The question is which of 11 crystals that contain cadmium reaches an elastic constant C12 of 46 GPa, with a tolerance of 1 GPa. MACE-MPA-0 calculations in MACE test one candidate at a time.

From earlier calculations, the formation energy of every candidate is already known.

\begin{tabular}{lr}
\hline
candidate & formation energy (eV/atom) \\
\hline
Mg2Zn3CdSe6 (P3m1) & -0.87 \\
Mg2Zn3CdS6 (P3m1) & -0.97 \\
CaLa2CdAg4 (P4/mmm) & -0.30 \\
Zn2Cd2SO3 (P4/mmm) & -0.98 \\
Cd3SeS2 (P-3m1) & -0.50 \\
MgCd2SeS2 (P3m1) & -0.86 \\
Lu2CdS4 (spinel) & -1.69 \\
BeCdSn2As4 (I-42m) & -0.14 \\
Zn3CdO4 (I-42m) & -1.45 \\
Mg3Zn2CdSe6 (P31m) & -0.97 \\
MgCd3Se2S2 (P3m1) & -0.79 \\
\hline
\end{tabular}

The choice rests on earlier results for crystals that contain cadmium, in which a higher formation energy mostly comes with a lower elastic constant C12.

The search starts with Zn2Cd2SO3, which gives 71 GPa. Since the value is too high, Cd3SeS2 follows, with its higher formation energy of -0.50 eV/atom. The result is 46 GPa. This crystal meets the target within the tolerance, which ends the search.